This search covers 11 crystals that contain iridium. The target is an elastic constant C12 of 90 GPa, within 3 GPa, calculated with PBE in SIESTA 5.4.2 for one candidate at a time.

From earlier calculations, the candidates have the following values of formation energy.

| candidate | formation energy (eV/atom) |
|---|---|
| NbIr3 (Cu3Au type) | -0.628 |
| Ir3Si (Cu3Au type) | -0.175 |
| Al4RhIr3 (Im-3m) | -0.968 |
| TaIr3 (Cu3Au type) | -0.692 |
| CuIr (WC type) | 0.127 |
| Ir2Sb (antifluorite) | 0.361 |
| Ir3RuO8 (R-3) | -0.855 |
| La2Ir2I (P6_3/mmc) | -1.028 |
| MgIr2O4 (spinel) | -1.119 |
| AlIr (CsCl type) | -0.962 |
| TiAlIrRu (P4mm) | -0.916 |

Among crystals that contain iridium, a higher formation energy has in earlier results mostly gone with a higher elastic constant C12. The search makes use of this. The calculation for TiAlIrRu, the first candidate, gives an elastic constant C12 of 212 GPa. This is too high, so a crystal with a lower formation energy is taken next: La2Ir2I, whose formation energy is -1.028 eV/atom. It gives 90 GPa. This matches the target of 90 GPa within the tolerance, so the search is complete.